# Which of the crystals that contain zinc has the wanted maximum zone-centre phonon frequency without LO shift

The question was which of 15 crystals that contain zinc had a maximum zone-centre phonon frequency without LO shift of 592.7 cm⁻¹, within 20.0 cm⁻¹. We calculated the maximum zone-centre phonon frequency without LO shift one candidate at a time, with SevenNet-l3i5 in SevenNet 0.13.0.

The table shows the bulk modulus of the candidates, as found in earlier calculations.

```
candidate    structure  bulk modulus (GPa)
Sc4ZnCdO8        F-43m              139.29
ZnCdHgS3          Imm2               56.26
Zn2PCl           P-6m2               52.84
Ca3ZnF8           Cmmm               71.09
SrZnO2            R-3m               60.55
CaZn5O6          P-4m2              118.47
ZnGeSbP     I2_12_12_1               54.73
MgZrZnRu         F-43m              104.92
SrZn2Ga2        P4/nmm               49.67
ZnCdCu2O4       P4/mmm              159.30
MgZn2Cd3O6          Cm              105.00
MgZn2CdTe4          Cm               38.91
Zn2GaAgS4       Pmn2_1               63.71
MgZn5O6             Cm              127.51
MgZnSi2O6           R3              185.81
```

Earlier results for crystals that contain zinc showed a pattern. Those with a higher bulk modulus mostly had a higher maximum zone-centre phonon frequency without LO shift. This guided the choice. The search began with ZnGeSbP, which gave 300.6 cm⁻¹. Below the target. A crystal with a higher bulk modulus was needed. We took CaZn5O6 (118.47 GPa), which gave 530.6 cm⁻¹. A straight line through the last two results put the target at a bulk modulus of about 135.68 GPa. Of the crystals left, Sc4ZnCdO8 came nearest, with 139.29 GPa. It gave 602.9 cm⁻¹. This crystal met the target of 592.7 cm⁻¹. The search ended.